## Pressure required for a given mean nearest-neighbour distance of ZrTiO4 (P-4m2)

This section determines the pressure required for ZrTiO4 (P-4m2) to reach a mean nearest-neighbour distance of 1.997 Å within 0.001 Å. All runs were performed in VASP at the TPSS level. Of all conceivable settings, runs are possible only at 0, 5, 10 and 20 GPa.

An initial calculation at 0 GPa resulted in 2.004 Å. Because pressure usually brings the atoms closer together, a result that is too high indicates on which side the next setting lies. 5 GPa was therefore run, giving 2.000 Å. From a straight line through the last two points, the target is expected at approximately 8.7 GPa, so the nearest available setting, 10 GPa, was used next, giving 1.997 Å. This lies within the tolerance, and the search was completed.